**Dependence of the lattice parameter c of NiPd3Ge4 (Pm) on pressure**

For NiPd3Ge4 (Pm), the aim is a lattice parameter c of 6.1409 Å within 0.0070 Å, reached by varying the pressure. The runs use PET-OMat-S in UPET. Runs can be carried out at 0, 2.5, 5, 7.5 and 10 GPa, and at no other setting.

The search begins at 0 GPa, where the result is 6.2464 Å. The value obtained so far is too high. Since pressure usually shortens the lattice parameters, the next run uses 5 GPa, which gives 6.1692 Å. By a linear estimate through the last two points, the target lies at about 6.8 GPa. The next run therefore uses 7.5 GPa and gives 6.1365 Å. With the result inside the tolerance, the search is complete after three runs.